Here the search runs over 14 crystals of space group P3m1: the aim is a minimum direct gap of 5.865 eV, within 0.200 eV, and each candidate is calculated on its own with PBE0@PBE in GPAW. The structures used here come from an earlier relaxation with PBEsol, a different method from the one used for the values.

The candidates and their known values of mean atomic mass are these:

```
candidate,mean atomic mass (u)
LiAgB2H8,12.04
AlGa4BN6,33.39
MgZn3Se2S2,55.31
Al2GaN3,27.62
MgZn2CdO4,41.43
MgZn2Cd3Te6,104.82
Cd3SeS2,80.05
Mg2Zn2Se3S,56.04
InBN2,38.41
YGaIn2N4,55.54
Y2AlInN4,46.96
Al2BAs3,48.26
Y2GaBN4,39.30
HfSi2GeO8,36.27
```

Among crystals of space group P3m1, a higher mean atomic mass has usually gone together with a smaller minimum direct gap. That pattern steers the search.

1. We start with Mg2Zn2Se3S, which gives 3.650 eV.
2. The last result is too low. Going to a lower mean atomic mass means Al2GaN3, with 27.62 u, and its result is 4.971 eV.
3. Too low, so we turn to a lower mean atomic mass, choosing LiAgB2H8 (12.04 u), which gives 5.768 eV.

This is the crystal being sought, so the search ends here.